### Setting the maximum zone-centre phonon frequency without LO shift of Mg4TeSe3 (Pm-3m) by adjusting the biaxial strain in the (111) plane

At what biaxial strain in the (111) plane does Mg4TeSe3 (Pm-3m) reach a maximum zone-centre phonon frequency without LO shift of 279 cm⁻¹, to within 2 cm⁻¹? Calculations with r2SCAN in the unnamed code answer this. Any answer must be taken from the settings that can actually be run, which are -2, -1, 0, +1 and +2 %.

We start at 0 %, which gives 272 cm⁻¹. That is too low, and a single run does not show which way to go, so a second run is made at +2 %. It gives 255 cm⁻¹. On a straight line through the two most recent points, the target would be met at about −0.8 %. The closest available setting, −1 %, gives 280 cm⁻¹. This meets the target of 279 cm⁻¹ within the tolerance, so no further runs are needed.